### Screening crystals that contain gallium for a target band gap

The question is which of 9 crystals that contain gallium has a band gap of 0.705 eV, within 0.030 eV. The band gap is calculated with PBEsol in Quantum ESPRESSO, one candidate at a time. The crystal structures were relaxed beforehand with PBE, not with the method used for these values.

The table below gives the known mean atomic mass of each candidate.

```
candidate          mean atomic mass (u)
GaIn3P4 (P-43m)                      67
ZnGaAgAs2 (P2/m)                     79
VGaO4 (Cmmm)                         31
Al2Ga3Sb5 (I-4m2)                    87
GaNi2As (Pmn2_1)                     66
GaIn3As4 (R3m)                       89
Ga2AsP (Pmn2_1)                      61
YAl4GaN6 (Cm)                        29
ScTaAlGaSi2 (C2)                     63
```

What helps in picking candidates is that, for crystals that contain gallium, earlier results mostly pair a higher mean atomic mass with a smaller band gap.

Starting with GaNi2As, the result is 0.000 eV. We are below the target, so I chose Ga2AsP, which has a lower mean atomic mass (61 u). The calculation gives 0.713 eV. So this crystal is the one, found after two runs.